**Target maximum gap near the Fermi level among point defects in crystals that contain gold**

This search goes through 14 point defects in crystals that contain gold to find a maximum gap near the Fermi level of 0.76 eV within 0.05 eV. The calculations use PBEsol in VASP 6.6.1, one candidate at a time. Earlier calculations provide the distance to the site's neighbours for every candidate. The following table collects these values.

```
candidate   crystal structure                      defect  mean distance to neighbours (Å)
AlAuC2N4                 C2/m                     16.7% B                           1.3415
LiLa4AuO8                Cmmm  Ba-doped, cell of 28 atoms                           2.5637
Cs2AgAuCl6             I4/mmm  Se-doped, cell of 30 atoms                           2.4406
SrAu2O4                I4_1/a  Ba-doped, cell of 28 atoms                           2.7062
AuPO4                    C2/c                    12.5% Se                           2.1919
Rb2KAu3Sb2               R-3m  Ba-doped, cell of 32 atoms                           4.0089
Rb3Au3Sb2                R-3m  Co-doped, cell of 32 atoms                           2.5079
Hf2CoAuSn2                R3m  Ni-doped, cell of 24 atoms                           2.6369
NaAuO2                   Cmcm   K-doped, cell of 32 atoms                           2.6569
K3AuO                   Pm-3m   F-doped, cell of 35 atoms                           2.6768
YAuO2                P6_3/mmc  Al-doped, cell of 32 atoms                           1.9864
LaAuO2               P6_3/mmc                      25% Cd                           2.3544
Na3AuS2                  R-3c                    12.5% As                           2.3648
ScAuO2                   R-3m  Sn-doped, cell of 28 atoms                           2.2029
```

Earlier results are available for point defects in crystals that contain gold. They show that the maximum gap near the Fermi level mostly falls as the distance to the site's neighbours rises, so a larger distance to the site's neighbours points to a smaller maximum gap near the Fermi level. This guides the selection. Candidate 1 is LaAuO2 with 25% Cd. Its maximum gap near the Fermi level is 1.66 eV. The result is above the target. A larger distance to the site's neighbours is chosen next: Ba-doped SrAu2O4, with 2.7062 Å, which gives 1.47 eV. Too high a result calls for a larger distance to the site's neighbours. The candidate Ba-doped Rb2KAu3Sb2, at 4.0089 Å, gives 0.76 eV. This value is within the tolerance. The search ends with this crystal, after three runs.